We search 9 crystals that contain germanium for one with a Young's modulus of 123.45 GPa to within 3.00 GPa, running PBE calculations in SIESTA 5.4.2 one candidate at a time. Here is the volume per atom of each candidate, as found in earlier calculations.

```json
[
  {"candidate": "GeTe", "structure": "rock salt", "volume per atom (Å³)": 27.9},
  {"candidate": "ZnGeN2", "structure": "R3m", "volume per atom (Å³)": 12.1},
  {"candidate": "Mg4SiGe", "structure": "P4/mmm", "volume per atom (Å³)": 22.1},
  {"candidate": "GeS", "structure": "rock salt", "volume per atom (Å³)": 20.5},
  {"candidate": "HfPtGe", "structure": "half-Heusler", "volume per atom (Å³)": 19.7},
  {"candidate": "MgGeSbN", "structure": "P3m1", "volume per atom (Å³)": 21.8},
  {"candidate": "GeSe", "structure": "rock salt", "volume per atom (Å³)": 23.6},
  {"candidate": "Ni4Si3Ge", "structure": "R3", "volume per atom (Å³)": 12.1},
  {"candidate": "ZnGeN2", "structure": "R-3m", "volume per atom (Å³)": 10.0}
]
```

We let earlier results for crystals that contain germanium guide the choice. In those, the ones with a larger volume per atom mostly have a lower Young's modulus. The first candidate is MgGeSbN, with a Young's modulus of 58.67 GPa. That is too low, so the next candidate should have a smaller volume per atom: ZnGeN2 (R3m), with 12.1 Å³. It gives 183.26 GPa. We need to come down, so we try a larger volume per atom: HfPtGe at 19.7 Å³, which gives 156.21 GPa. That is too high, so the next candidate should have a larger volume per atom: GeS, with 20.5 Å³. It gives 123.77 GPa. That lies close enough to 123.45 GPa, so this is the crystal the search was meant to find.